The task is to find the biaxial strain in the (111) plane at which the mean nearest-neighbour distance of NaF (rock salt) reaches 2.307 Å, within 0.001 Å. We answer this with PBEsol calculations in VASP 6.6.1. The workflow can run calculations only at -0.75, 0, +0.75 and +1.5 %.

A first run at 0 % yields 2.314 Å.

The next run uses −0.75 %. It was chosen because the value so far is too high and because stretching a crystal usually moves its atoms apart. The result is 2.307 Å. This meets the target within the tolerance, and the search is complete after two runs.